We search 12 crystals of four elements for one with a mean nearest-neighbour distance of 2.1413 Å, within 0.0300 Å, and calculate each candidate in turn with MACE-MPA-0 in MACE 0.3.16. We start from the mean atomic mass, already known for all candidates:

\begin{tabular}{lr}
\hline
candidate & mean atomic mass (u) \\
\hline
Zn2CdSe2S (P1) & 72.2 \\
SiGe2SnO8 (P3) & 35.0 \\
VMoSiGe3 (Cm) & 65.5 \\
Zn2MoSiO7 (Cm) & 33.3 \\
CaGa2CdPd (P4/nmm) & 79.7 \\
AlGa2InAs4 (R3m) & 72.6 \\
Au6SbAsO8 (P23) & 94.2 \\
Mg2Zn3CdO6 (Pmmm) & 37.8 \\
Sr3Ru2SnO9 (P4/mmm) & 48.5 \\
LaInPdO4 (I4mm) & 60.6 \\
BaSrSb2O6 (Cm) & 56.4 \\
WGe2PbO8 (Cmm2) & 55.4 \\
\hline
\end{tabular}

Earlier results for crystals of four elements suggest a rule of thumb. If the mean atomic mass is higher, the mean nearest-neighbour distance is mostly larger as well, and this steers the search.

The first candidate is VMoSiGe3, and its mean nearest-neighbour distance comes out as 2.6223 Å. Since the value is too high, we try Mg2Zn3CdO6, which has a lower mean atomic mass (37.8 u). It gives 2.1406 Å. This crystal matches the target of 2.1413 Å, and the search ends.